PBEsol calculations in the unnamed code locate the share of Te replaced by I that gives HgTe (zinc blende) a lattice parameter a of 6.6263 Å, within 0.0200 Å. The setup permits calculations at 0, 6.25, 12.5 and 25 % and at no other settings.

The first run, at 25 %, gives 6.6673 Å. The search opens at the extreme end of the range, and the result there is too high. That leaves settings on one side only. We run 6.25 % next and obtain 6.5487 Å. The straight line through the two latest runs hits the target at about 18.5 %. We take 12.5 %, the nearest setting, and obtain 6.5796 Å. This search ends without a qualifying setting. The neighbouring settings 12.5 % and 25 % bracket the target of 6.6263 Å, and neither falls within the tolerance. The closest result belongs to 25 %, at 6.6673 Å. Linear interpolation between the two results gives about 19.2 % for the target.